The question here is what biaxial strain in the (110) plane brings the volume per atom of AlNi (CsCl type) to 11.2 Å³, to within 0.1 Å³. Calculations with PET-MAD-S 1.6 in UPET 0.3.1 answer it. Calculations were possible at -3, -2, -1 and 0 %, and at no other settings.

Starting at 0 % gives 11.7 Å³. Stretching a crystal usually gives it more volume. Given that the value is too high, -1 % is the sensible next setting, and it gives 11.6 Å³.

The value is closer but not there yet, so -2 % is next. It gives 11.4 Å³. A linear estimate gives about -3.0 %. The closest available setting is -3 %, with 11.2 Å³. That is within the tolerance, so the search stops here.